Which of 12 crystals that contain nickel has a density of 8.13 g/cm³ within 0.20 g/cm³? To answer this, candidates were calculated one after another using PET-OMat-S as implemented in UPET. The following table gives the known mean atomic mass for every candidate.

```
candidate,mean atomic mass (u)
NiCuRu2 (Cm),81.09
Co3NiSi8 (R-3m),38.35
CoNi2 (P-3m1),58.77
Ni3Ge (P6_3/mmc),62.18
Co2Ni3Si10 (C2/m),38.32
NiIrSiGe (Pmc2_1),87.91
Ni3N (P6_322),47.52
Al4CoNiIr2 (P4/mmm),76.25
Ni2PtSi2Ge (Pmm2),73.54
Ni5RhMo2 (Amm2),73.53
NiMoGe4 (R-3m),74.19
GaNiSn (I4mm),82.38
```

Among crystals that contain nickel, a higher mean atomic mass has in earlier results mostly gone with a higher density. The selection of candidates was guided accordingly. We began with NiCuRu2, obtaining a density of 10.63 g/cm³. This is too high, so a crystal with a lower mean atomic mass was chosen next: Ni3Ge, with a mean atomic mass of 62.18 u. It gives 9.08 g/cm³. The last two results, connected by a straight line, point to a mean atomic mass of around 50.59 u. Of those remaining, Ni3N lies nearest at 47.52 u and yields 8.02 g/cm³. The search thus ends with this crystal, whose value agrees with the target of 8.13 g/cm³ within the tolerance.